Here we search 12 crystals that contain strontium for an elastic constant C13 of 16.5 GPa within 3.0 GPa. We run SevenNet-l3i5 calculations in SevenNet, one candidate after the other. Before starting, it helps to look at what is already known. The formation energy of each candidate has been calculated before and is given below.

| candidate | formation energy (eV/atom) |
|---|---|
| SrTaNO2 (P4mm) | -2.3615 |
| SrMg2CO (P3m1) | -0.7428 |
| SrCd2F6 (P-3m1) | -2.8055 |
| SrZnO2 (R-3m) | -2.0040 |
| SrLiAl (P6_3/mmc) | -0.0600 |
| BaSrTi2O6 (R3m) | -3.1113 |
| Na4SrCS (P-6m2) | 0.0399 |
| SrSbP (P4/nmm) | -0.7134 |
| BaSrTiSnO6 (P4/mmm) | -2.6449 |
| BaSr2Hf3O9 (P4/mmm) | -3.3721 |
| BaSrNF (R3m) | -1.8265 |
| SrLi4CS (P-6m2) | -0.1826 |

Among crystals that contain strontium, a higher formation energy has mostly gone with a lower elastic constant C13 in earlier results. This tells us where to look first.

1. Our first calculation is for BaSrNF, with a result of 20.6 GPa.
2. To bring the result down, we pick a crystal with a higher formation energy, namely SrMg2CO at -0.7428 eV/atom. The calculation gives 27.4 GPa.
3. The result for SrMg2CO moved away from the target, against the rule of thumb. So formation energy is not all that counts, and we carry on with the search. Since we are above the target, we move to a higher formation energy. The candidate is SrLiAl (-0.0600 eV/atom), and it gives 11.9 GPa.
4. A straight line through the last two results puts the target at a formation energy of about -0.2626 eV/atom. Of the candidates left, SrLi4CS comes nearest, with -0.1826 eV/atom, and it gives 12.5 GPa.
5. Too low. We therefore choose SrSbP, with a lower formation energy of -0.7134 eV/atom, and obtain 15.8 GPa.

That is within the tolerance, so this crystal is the one we wanted.